# Tuning the density of states near the Fermi level of CoSn (P6/mmm) by share of Co replaced by Ir

Task: find the share of Co replaced by Ir at which CoSn (P6/mmm) has a density of states near the Fermi level of 0.31 states/eV per atom (tolerance 0.03 states/eV per atom). Calculations are run with r2SCAN in the unnamed plane-wave code. The available settings are limited to 0, 33.3, 66.7 and 100 %.

A first run at 0 % gives 0.85 states/eV per atom.

33.3 % was chosen next, because the first run, made at one end of the range, had given a value that was too high and left settings on only one side. It gave 0.67 states/eV per atom.

The linear estimate is about 100 %. Nearest setting: 100 %. Result: 0.32 states/eV per atom.

This is within the tolerance, and the search ends.